### Adjustment of biaxial strain in the (0001) plane to reach the required density of K5AuAsP (P6_3mc)

For K5AuAsP (P6_3mc), the biaxial strain in the (0001) plane was sought at which the density equalled 3.27 g/cm³ to within 0.01 g/cm³. All runs used LDA in Quantum ESPRESSO 7.5. Runs were restricted to -1.2, 0, +1.2 and +2.4 %.

At 0 %, the initial run yielded 3.41 g/cm³. The last result was too high. The next setting, +2.4 %, was chosen on the side indicated by the fact that stretching a crystal usually lowers its density. It gave 3.27 g/cm³. That value lay within the tolerance, and the search was closed.